# Searching crystals that contain sulfur for a chosen Debye temperature

The goal here is to find, among 9 crystals that contain sulfur, a crystal with a Debye temperature of 402.47 K, within 9.00 K. Each candidate is calculated separately with MACE-MPA-0 in MACE.

The volume per atom of each candidate is known from earlier calculations and is listed below.

| candidate | structure | volume per atom (Å³) |
|---|---|---|
| SiGeS4 | P2_1 | 25.069 |
| Zn5HgSe3S3 | P3m1 | 23.075 |
| Mg2AlCuS4 | I-42m | 20.932 |
| ZnBe3Se2S2 | P3m1 | 17.636 |
| Zn4TeSeS2 | P-42m | 23.439 |
| MgHg5Se3S3 | Pm | 28.385 |
| GeSn2S3 | P-3m1 | 23.405 |
| Cd6TeSe3S2 | P3m1 | 29.934 |
| Mg6Se5S | C2/m | 20.295 |

Earlier results for crystals that contain sulfur show that those with a larger volume per atom mostly have a lower Debye temperature. We use this to guide the choice of the next candidate.

First, we calculate SiGeS4. The result is 267.37 K.

Too low. The next choice is Mg2AlCuS4, with a smaller volume per atom of 20.932 Å³, and it yields 361.07 K.

From a linear estimate, a volume per atom of about 19.104 Å³ should hit the target. Of the remaining crystals, Mg6Se5S is closest at 20.295 Å³, and its result is 399.56 K.

This result meets the tolerance, so this crystal is the one we wanted.